The task is to find the pressure at which the maximum zone-centre phonon frequency without LO shift of PH20C20S12O4F6 (P-1) reaches 3197.37 cm⁻¹, within 3.00 cm⁻¹, using r2SCAN+D3(BJ) calculations in the unnamed code. Runs are possible at 0, 1.5, 3 and 6 GPa only, so the answer has to be one of these settings.

The first run, at 0 GPa, gives 3167.45 cm⁻¹.

With the first setting already at the limit of the range and its result too low, every remaining candidate lies on one side. Next in line is 3 GPa, with a result of 3199.29 cm⁻¹. Here the target of 3197.37 cm⁻¹ is met within the tolerance, after two runs in total.